The target is a mean nearest-neighbour distance of 1.9152 Å for Ni2BrN (P3m1), within 0.0030 Å, and the setting to be found is the pressure. All runs use PBEsol in VASP 6.6.1. The available settings are limited to 0, 5, 10, 15 and 20 GPa, and no runs are possible between or beyond them.

We start at 0 GPa, which gives 1.9611 Å.
The value so far is too high. Since pressure usually brings the atoms closer together, the next run moves to 10 GPa, which gives 1.9292 Å.
A linear estimate from the last two runs puts the target at about 14.4 GPa. We run the nearest available setting, 15 GPa, and get 1.9164 Å.
This meets the tolerance, and no further runs are needed.